Goal: the biaxial strain in the (010) plane that brings the density of WMo2Si6 (C222) to 7.308 g/cm³, within 0.020 g/cm³. Each run is a calculation with r2SCAN in VASP. The calculations can be set up at 0, +1, +2 and +3 %, and at no other settings.

First run: at +3 %, the value is 7.191 g/cm³. The value so far is too low. Since stretching a crystal usually lowers its density, the next run moves to +1 %, which gives 7.420 g/cm³. A linear estimate from the last two points puts the target near +2.0 %. I run at +2 %, the closest setting, and get 7.305 g/cm³. The result is within the tolerance, so no further runs are needed. The search took three runs in total.